Which of 10 crystals of space group I-4m2 has a minimum optical phonon frequency of 72.5 cm⁻¹, within 3.0 cm⁻¹? To answer this, we calculated the minimum optical phonon frequency of the candidates one at a time, with PET-MAD-S 1.6 in UPET.

The table below lists the bulk modulus of the candidates, taken from calculations carried out earlier.

| candidate | bulk modulus (GPa) |
|---|---|
| Mg2Zn3SeS4 | 65 |
| TiCuAgRu | 158 |
| TiGaAgRu | 162 |
| Ga5As4P | 65 |
| GaIn2As2P | 60 |
| LiTa2SbN4 | 207 |
| AlGa2SbP2 | 68 |
| NbVC | 185 |
| MgHg4Se5 | 46 |
| Al3Ga2As4P | 68 |

Within crystals of space group I-4m2, earlier results show the bulk modulus and the minimum optical phonon frequency rising together for the most part, with a higher bulk modulus mostly meaning a higher minimum optical phonon frequency, and this informed the order of the search.

Our starting point was Ga5As4P, for which the calculation gave 62.4 cm⁻¹.

That was lower than wanted, so the search continued with AlGa2SbP2, which has a higher bulk modulus at 68 GPa. Its result was 74.0 cm⁻¹.

With this result the sought crystal had been found, and no further candidates were examined.